This page tracks a search for the biaxial strain in the (110) plane that brings the volume per atom of LiH2N (I-4) to 7.40 Å³ within 0.02 Å³, with each run done in the unnamed plane-wave code at the PBEsol level. Only the settings -4.5, -3, -1.5 and 0 % are available for runs, so the search is limited to these.

Starting from 0 %, the result is 7.70 Å³.

Our current value is too high. Physics points the way here: stretching a crystal usually gives it more volume. Following that, we moved to −3 % and obtained 7.39 Å³. That is close enough to the target of 7.40 Å³, and no further runs are needed.